This search aims to find which of 11 crystals of space group I4mm that contain oxygen reaches a maximum zone-centre phonon frequency without LO shift of 695.89 cm⁻¹, to within 10.00 cm⁻¹. The calculations use SevenNet-0 in SevenNet, one crystal after another. Previous calculations supply the starting point here, namely the mean nearest-neighbour distance of each candidate:

| candidate | mean nearest-neighbour distance (Å) |
|---|---|
| TiNbPb2O6 | 2.105 |
| CaLaAlO4 | 2.064 |
| TiSnPb2O6 | 2.097 |
| SrLaAlO4 | 2.101 |
| LaYCdO4 | 2.140 |
| Sr2CaZr2O7 | 2.191 |
| TaSbO5 | 1.911 |
| LaAlPbO4 | 2.113 |
| Sr3HfTiO7 | 2.146 |
| SrTiCuO4 | 2.024 |
| WSnO5 | 1.888 |

Among crystals of space group I4mm that contain oxygen, the mean nearest-neighbour distance and the maximum zone-centre phonon frequency without LO shift tend to move in opposite directions in earlier results, so a larger mean nearest-neighbour distance points to a lower maximum zone-centre phonon frequency without LO shift. This helps decide where to look. The first candidate is SrTiCuO4, and its maximum zone-centre phonon frequency without LO shift comes out at 714.90 cm⁻¹. That is too high, so the next candidate should have a larger mean nearest-neighbour distance: CaLaAlO4, with 2.064 Å. It gives 689.40 cm⁻¹. This is within the tolerance of the target value, so this crystal is the answer.